## Films with (0001) faces: search by work function

The goal is a work function of 4.9 eV, within 0.1 eV, among 10 films with (0001) faces. We calculate candidates one by one with PBEsol in SIESTA. For each candidate, we already know the mean nearest-neighbour distance from previous calculations. The table collects these values.

| candidate | crystal structure | film | mean nearest-neighbour distance (Å) |
|---|---|---|---|
| Mg(0001) | R-3m | 20.8 Å | 3.16 |
| WSn2(0001) | P6_222 | 5.0 Å | 2.75 |
| Mg3Sn(0001) | – | 13 Å, Mg at the surface | 3.10 |
| CrSn2(0001) | – | 10 Å, Cr at the surface | 2.83 |
| Ru(0001) | hcp | 6.4 Å | 2.58 |
| Mg2InAu(0001) | – | 8 Å, In at the surface | 2.78 |
| Ti3Ag(0001) | P6_3/mmc | 7.2 Å | 2.80 |
| LiAg3(0001) | P6_3/mmc | 11.7 Å | 2.80 |
| Hf5Ga4Sn6(0001) | – | 13 Å, Ga at the surface | 2.86 |
| CrWSn4(0001) | – | 10 Å, W at the surface | 2.80 |

Earlier results for films with (0001) faces show that those with a larger mean nearest-neighbour distance mostly have a smaller work function. We use this to guide the choice. We start with Mg2InAu(0001), which gives 3.8 eV. Since the value is too low, we try Ru(0001), which has a smaller mean nearest-neighbour distance (2.58 Å). It gives 4.9 eV. The search therefore ends with this crystal as the one we are looking for.